This workflow searches 15 point defects in crystals that contain rhenium for a defect formation energy of 1.4 eV, accepting results within 0.2 eV. Each candidate is calculated in turn with r2SCAN in VASP.

The maximum shift of a host atom of each candidate is known from earlier calculations and is listed below.

```
candidate  crystal structure                                                defect  max. shift of a host atom (Å)
Cs2ReCl6               Fm-3m                          Cs vacancy, cell of 35 atoms                          0.034
AgReO4                I4_1/a                           O vacancy, cell of 23 atoms                          1.440
TaReTe2S2               Imm2                    S-on-Re antisite, cell of 24 atoms                          0.293
AlRe2B2                 Cmmm                          Al vacancy, cell of 24 atoms                          0.100
ReWO6                   Cmmm             O vacancy (site 6 of 6), cell of 23 atoms                          0.336
ReSeS                  F-43m                      H interstitial, cell of 25 atoms                          0.138
ReO3               ReO3 type                           O vacancy, cell of 31 atoms                          0.080
Re2C                P6_3/mmc                           C vacancy, cell of 23 atoms                          0.030
TiTaRe2              Heusler                   Ti-on-Ta antisite, cell of 32 atoms                          0.017
IrRe3                 I4/mmm     Ir-on-Re antisite (site 1 of 2), cell of 32 atoms                          0.019
NaReO4                I4_1/a                          Na vacancy, cell of 23 atoms                          0.117
ReW2O9                  Cmmm             O vacancy (site 1 of 4), cell of 23 atoms                          0.254
RuReB4                 P-6m2                      C interstitial, cell of 25 atoms                          0.863
ReMo3                 P4/mmm  Mo vacancy (next to 4 Mo and 4 Re), cell of 31 atoms                          0.046
ReB2                P6_3/mmc                      O interstitial, cell of 55 atoms                          0.492
```

The search draws on a trend seen in earlier results for point defects in crystals that contain rhenium, where a larger maximum shift of a host atom mostly comes with a higher defect formation energy.

We begin with the Ti-on-Ta antisite in TiTaRe2, which gives 0.2 eV. The result lies below the target. We therefore move to a larger maximum shift of a host atom and try the O vacancy in ReW2O9 (0.254 Å), which gives 3.7 eV. From the last two results, a linear estimate places the target at about 0.098 Å in maximum shift of a host atom. Among those left, the Al vacancy in AlRe2B2 is nearest, with 0.100 Å, and returns 1.4 eV. The value is close enough to 1.4 eV, so this is the crystal required.